Which of 12 crystals of three elements has a density of 5.86 g/cm³, within 0.20 g/cm³? The density is calculated with MACE-MPA-0 in MACE, one candidate at a time.

Candidates with their known mean atomic mass:

```
candidate,structure,mean atomic mass (u)
Ge2SnC3,P3m1,50
LiTaS3,R3c,57
LiGaO2,P3m1,27
In2Ni3Sb,P6/mmm,88
Co6Ni5Rh,P3m1,62
CoRhAs,Pnma,79
LuNbO4,P-4m2,55
Ni3Se2S,Cmcm,61
AlGaSe3,Cm,67
Mg2GeO4,P-3m1,26
CaRuO3,cubic perovskite,38
AlCo2Pt,Pmmm,85
```

Guide for the search: among crystals of three elements, the mean atomic mass and the density have mostly risen together in earlier results, a higher mean atomic mass going with a higher density.

Run 1: AlCo2Pt, with a density of 11.04 g/cm³. The value is too high, so the next pick has a lower mean atomic mass. CaRuO3, with 38 u, gives 5.15 g/cm³. The last two results, joined by a straight line, meet the target at a mean atomic mass of about 44 u. Of the remaining crystals, Ge2SnC3 (50 u) is closest. It gives 5.94 g/cm³. Match found: this is the crystal that was looked for. Search closed.